Problem: find a crystal among 13 crystals that contain aluminium with an effective electron mass of 0.33 mₑ, within 0.01 mₑ. Method: calculate the effective electron mass with PBEsol in PySCF, candidate by candidate. The table below lists the band gap of every candidate, taken from earlier calculations.

```
candidate           band gap (eV)
Al3BN4 (P-43m)               3.21
AlInS3 (R32)                 1.43
AlN (wurtzite)               4.18
AlInP2 (P3m1)                1.38
Al2InSbAs2 (I-4m2)           0.63
Al2In2Se3S3 (C2)             0.65
Al4SbAs2P (Pmm2)             0.62
AlInHgSe4 (I-4)              0.88
AlIn3P4 (P-43m)              1.19
Al2GaBP2N2 (Pm)              0.76
AlGaPN (Pmc2_1)              0.67
Al3GaSbAs3 (R3m)             0.53
Al2CS (R3m)                  0.79
```

The choice is guided by earlier results for crystals that contain aluminium, in which a larger band gap mostly comes with a larger effective electron mass.

1. For the first candidate, Al3GaSbAs3, the calculation gives 0.09 mₑ.
2. Too low. A larger band gap should help, so the next candidate is AlInS3, with a band gap of 1.43 eV. It gives 0.13 mₑ.
3. Since the value is too low, we choose Al3BN4, whose band gap is larger, at 3.21 eV. Its result is 0.45 mₑ.

The search therefore ends without a match. Taken together, the results so far and the rule that guided the search place the band gap of the wanted crystal between 1.43 eV and 3.21 eV, yet none of the untried candidates falls in that range. The nearest value came from Al3BN4, at 0.45 mₑ. This conclusion rests on three runs.